Calculations with PBE0@PBE in GPAW, done for one candidate at a time, are used to find which of 13 crystals of space group I-4 has a band gap of 1.9 eV, within 0.1 eV. Geometries come from an earlier relaxation with PBEsol. For each candidate, the table gives the known mean atomic mass.

```
candidate   mean atomic mass (u)
AlGaIn2N4                   47.8
Si5GeN8                     23.2
SnC5N8                      20.8
MgAg2GeS4                   55.1
Mg2SiSnN4                   31.4
Si5CN8                      18.9
GeCS4                       35.5
MgZnHg2Te4                 125.2
MgZnCd2Te4                 103.1
CdGePbS4                    74.4
BNO4                        14.8
InPS4                       45.7
MgZn4S5                     44.6
```

Among crystals of space group I-4, a higher mean atomic mass has mostly gone with a smaller band gap in earlier results, and the search uses this as a guide.

The search begins with AlGaIn2N4, which gives 2.6 eV. With the value above the target, MgAg2GeS4 is tried next for its higher mean atomic mass of 55.1 u. The result is 3.0 eV. The result for MgAg2GeS4 moved away from the target, against the rule of thumb, so the mean atomic mass is not all that counts. The search continues. For CdGePbS4, chosen for its higher mean atomic mass of 74.4 u after a result that was too high, the calculation gives 3.5 eV. Against the rule of thumb, CdGePbS4 moved the result away from the target. Clearly the mean atomic mass is not the only factor, and the search goes on. Since the result is too high, the next candidate has a higher mean atomic mass. MgZnCd2Te4, with 103.1 u, gives 2.7 eV. Since the result is too high, the next candidate has a higher mean atomic mass. MgZnHg2Te4, with 125.2 u, gives 1.9 eV. The target of 1.9 eV is met within the tolerance by this crystal, and no further candidates are needed.